**Finding the share of O replaced by S that gives CdO (rock salt) a chosen mean nearest-neighbour distance**

For CdO (rock salt) we are looking for the share of O replaced by S that gives a mean nearest-neighbour distance of 2.3635 Å, with a tolerance of 0.0200 Å. The calculations use r2SCAN in the unnamed plane-wave code. The list of possible settings is short: 0, 25, 50, 75 and 100 %. Nothing outside that list can be run.

A first run at 50 % gives 2.5171 Å. The result is too high, and we need a second point to know which way to move. At 75 % we get 2.6489 Å. Putting a straight line through the last two results puts the target at roughly 21 %. The closest setting is 25 %, and there we get 2.4591 Å. We keep going in the same direction, to 0 %, since the last step didn't reach the target. The result is 2.3530 Å. This is close enough to 2.3635 Å, and we can stop after four runs. If we interpolate between the runs, we would hit exactly 2.3635 Å at about 2.5 %.

To keep track, this is the full list of runs, in the order they were done.

\begin{tabular}{lr}
\hline
share replaced (\%) & mean nearest-neighbour distance (Å) \\
\hline
50 & 2.5171 \\
75 & 2.6489 \\
25 & 2.4591 \\
0 & 2.3530 \\
\hline
\end{tabular}